**Finding the biaxial strain in the (001) plane at which CaHf2O5 (Cmcm) reaches a target mean nearest-neighbour distance**

We look for the biaxial strain in the (001) plane that brings the mean nearest-neighbour distance of CaHf2O5 (Cmcm) to 2.069 Å (tolerance 0.002 Å), using MACE-MPA-0 in MACE 0.3.16. Runs are possible only at -1.5, -0.75, 0, +0.75 and +1.5 %.

Starting at 0 %, the calculation returns 2.066 Å. The value so far is too low. Since stretching a crystal usually moves its atoms apart, the next run uses +1.5 %. It gives 2.082 Å. The results at 0 % and +1.5 % bracket the target, so +0.75 %, between them, comes next and gives 2.074 Å. The search ends without a match. The target of 2.069 Å lies between the results for 0 % and +0.75 %, two neighbouring settings, yet both miss by more than the tolerance. 0 % comes closest and gives 2.066 Å. Linear interpolation puts the target at about +0.28 %.